## Search among platinum-doped crystals for a given change in volume per atom

The aim is to find which of 10 platinum-doped crystals has a change in volume per atom of 2.2 %, within 0.1 %. The change in volume per atom is calculated with PBEsol in VASP 6.6.1, one candidate at a time. Earlier calculations give the distance to the site's neighbours of each candidate, listed below.

| candidate | crystal structure | defect | mean distance to neighbours (Å) |
|---|---|---|---|
| NbAl2Ru | I-4m2 | Pt-doped, cell of 32 atoms | 2.7788 |
| OsMo3 | Pm-3n | Pt-doped, cell of 32 atoms | 2.7877 |
| BaNiO3 | P6_3mc | Pt-doped, cell of 30 atoms | 2.0132 |
| Cd3Au | Cu3Au type | Pt-doped, cell of 32 atoms | 2.9631 |
| PdSe2 | Pa-3 | Pt-doped, cell of 24 atoms | 2.5480 |
| GaNi6Si | P4/mmm | Pt-doped, cell of 32 atoms | 2.5618 |
| LiZn3SbO6 | R-3c | Pt-doped, cell of 44 atoms | 2.4104 |
| IrRu5 | R32 | Pt-doped, cell of 24 atoms | 2.6838 |
| YFe2Si2 | I4/mmm | Pt-doped, cell of 25 atoms | 2.3719 |
| Co8Si7Ge | R3 | Pt-doped, cell of 32 atoms | 2.6011 |

For platinum-doped crystals, earlier results show that a larger distance to the site's neighbours mostly goes with a smaller change in volume per atom, and the choice of candidates follows this.

1. We start with Pt-doped Cd3Au, which gives −0.8 %.
2. The result is too low. Next is Pt-doped YFe2Si2, whose distance to the site's neighbours is smaller (2.3719 Å), giving 1.4 %.
3. Since the value falls short of the target, Pt-doped BaNiO3 follows, with a smaller distance to the site's neighbours (2.0132 Å) and a result of 2.9 %.

The search closes without a hit. Its rule and the data so far call for a distance to the site's neighbours in the range 2.0132 Å to 2.3719 Å to reach 2.2 %. No untried candidate lies in that range. The best result, from three runs, was 2.9 % for Pt-doped BaNiO3.